An electron affinity of 4.956 eV, within 0.060 eV, is looked for among 15 sheets that contain sulfur. Candidates are calculated singly with HSE03 in VASP. The calculations were done on structures that had previously been relaxed with PBE+D3(BJ).

The band gap of each candidate, known from earlier calculations, is listed in the table below.

```
candidate                   form  band gap (eV)
GeSnSe2S2               2 layers            0.7
Al2SeS              single layer            2.7
GaInSeS                 4 layers            1.4
PtS2                    3 layers            1.0
SnSeS               single layer            1.4
Hf2TiSnS8           single layer            1.3
Sb2S3                   2 layers            1.5
Hf2TiS6                 2 layers            1.1
GeSeS                   2 layers            0.3
Bi2S3                   2 layers            1.1
MoS2       turned 180°, S over S            2.0
WS2                     5 layers            1.4
SnS2                single layer            2.2
HfSeS                   2 layers            1.2
TiS2                single layer            0.4
```

The candidates were chosen with the help of a trend seen in earlier results for sheets that contain sulfur: where the band gap is larger, the electron affinity is mostly smaller.

First, MoS2 is tried, giving 4.026 eV.

With the result below the target, Hf2TiS6 is calculated next, as its band gap of 1.1 eV is smaller. This yields 5.420 eV.

Too high a value is found, so the search moves to a larger band gap. For Sb2S3, with 1.5 eV, 4.708 eV is obtained.

Since the value is too low, a smaller band gap is looked for. HfSeS (1.2 eV) is chosen and gives 4.964 eV.

This crystal is therefore the one that was sought, and the search ends after four runs.